For Cd3SiO5 (P4/nmm), which biaxial strain in the (001) plane brings the volume per atom to 13.206 Å³, within 0.007 Å³? We calculate it with MACE-MPA-0+D3(BJ), using MACE. Any run has to use one of -0.5, 0, +0.5 and +1 %. Settings in between are not available.

The first run, at 0 %, gives 13.162 Å³. So far the result is too low. The physics helps here: stretching a crystal usually gives it more volume. Following that, we run +1 % and obtain 13.254 Å³. Drawing a line through the last two points puts the target near +0.48 %. We take +0.5 %, the closest option, and get 13.209 Å³. That is inside the tolerance. No further runs are needed.